## Searching crystals that contain arsenic for a wanted effective electron mass

Which crystal should we pick? The candidates are 14 crystals that contain arsenic. The goal is an effective electron mass of 0.26 mₑ, within 0.01 mₑ. We compute the effective electron mass of each candidate separately, with HSE06 in VASP 6.6.1. Earlier calculations give the band gap of each candidate. They are listed below.

```json
[
  {"candidate": "AlGa2Cd3As3Se3", "structure": "Cm", "band gap (eV)": 1.36},
  {"candidate": "Be2SiSnAs4", "structure": "I-4", "band gap (eV)": 1.35},
  {"candidate": "MgGeSbAs", "structure": "P-4", "band gap (eV)": 1.16},
  {"candidate": "Al2SbAs", "structure": "P3m1", "band gap (eV)": 0.99},
  {"candidate": "NaMg4As2P", "structure": "P4/mmm", "band gap (eV)": 1.38},
  {"candidate": "NbRuAs", "structure": "half-Heusler", "band gap (eV)": 1.05},
  {"candidate": "Sc6AsN5", "structure": "P31m", "band gap (eV)": 2.76},
  {"candidate": "Al2Ga4As3P3", "structure": "P3m1", "band gap (eV)": 1.85},
  {"candidate": "ZnSiAsP", "structure": "P-4", "band gap (eV)": 1.90},
  {"candidate": "Be2SiSnSb3As", "structure": "P1", "band gap (eV)": 0.63},
  {"candidate": "Al3CuAs2Se2", "structure": "P-4m2", "band gap (eV)": 2.08},
  {"candidate": "Be2SiSnSbAs3", "structure": "P1", "band gap (eV)": 0.92},
  {"candidate": "B8SbAsP6", "structure": "Amm2", "band gap (eV)": 1.72},
  {"candidate": "CuAsN2", "structure": "I-42d", "band gap (eV)": 1.61}
]
```

We can use a trend seen in crystals that contain arsenic. Those with a larger band gap mostly have a larger effective electron mass.

Our first calculation is for Be2SiSnSbAs3. It gives 0.28 mₑ. Above the target, so the next candidate should have a smaller band gap. Be2SiSnSb3As, at 0.63 eV, gives 0.26 mₑ. So this is the crystal that matches the target of 0.26 mₑ. The search ends.